# Screening films that contain iron by their density of states near the Fermi level

In this example we ask which of 11 films that contain iron has a density of states near the Fermi level of 0.93 states/eV per atom, within 0.02 states/eV per atom. The density of states near the Fermi level is calculated for one candidate at a time, using PBEsol in VASP 6.6.1. Earlier calculations have already given the mean nearest-neighbour distance of every candidate. These values are collected in the following table.

```
candidate	crystal structure	film	mean nearest-neighbour distance (Å)
FeCo3Si4(001)	–	9 Å, Fe at the surface	2.287
Fe2Au(111)	–	7 Å, Fe at the surface	2.687
FeCoMoB4(001)	–	12 Å, Fe at the surface	1.933
Fe3RuSi4(001)	–	9 Å, Ru at the surface	2.292
Fe3Ni2(010)	Fmmm	7.5 Å	2.392
SrFe2As2(101)	I4/mmm	11.1 Å	2.443
FePt(101)	P4/mmm	13.1 Å	2.622
MnFeNi2(110)	Pmmm	4.0 Å	2.360
FeCo2Ge(110)	Heusler	4.0 Å	2.353
Fe2CoNi(100)	Pmma	5.3 Å	2.444
GdFe2Ge2(100)	I4/mmm	6.0 Å	2.414
```

Within films that contain iron, earlier results show that the density of states near the Fermi level is mostly higher when the mean nearest-neighbour distance is larger. This observation guides the choice that follows.

To begin with, we calculate Fe2Au(111) and find a density of states near the Fermi level of 1.55 states/eV per atom. This is too high, so we next choose a crystal with a smaller mean nearest-neighbour distance: Fe3RuSi4(001), whose mean nearest-neighbour distance is 2.292 Å. It gives 0.94 states/eV per atom. This is the crystal we were looking for, and the search ends here after two runs.